**Looking through crystals of space group C2 for a set value of band gap**

The question is which of 11 crystals of space group C2 has a band gap of 6.340 eV, to within 0.200 eV. The band gap is calculated for one candidate at a time with mBJ in VASP 6.6.1. The crystal structures had been relaxed beforehand with PBE. For guidance, the known mean atomic mass of each candidate:

\begin{tabular}{lr}
\hline
candidate & mean atomic mass (u) \\
\hline
SiCO4 & 17 \\
Ti2GeO6 & 29 \\
Si2SnSe6 & 72 \\
Al2Ag2TeSe3 & 79 \\
Al2Au2TeSe3 & 102 \\
Al2Cu2TeSe3 & 68 \\
NaLiTaNbO6 & 40 \\
SiGeO4 & 27 \\
GeSnO4 & 43 \\
Si2TeS3 & 47 \\
Zr2GeO6 & 39 \\
\hline
\end{tabular}

Previous results suggest that, for crystals of space group C2, the band gap is mostly smaller where the mean atomic mass is higher. Candidates are picked with this in mind.

Starting with GeSnO4: 4.511 eV.

That is too low, so a crystal with a lower mean atomic mass is next: SiCO4, whose mean atomic mass is 17 u. It gives 6.930 eV.

On a straight line through the last two results, the target would lie at a mean atomic mass of roughly 23 u. Among the remaining candidates SiGeO4 comes closest, with 27 u. It gives 6.400 eV.

This is the crystal we were looking for, so the search stops here.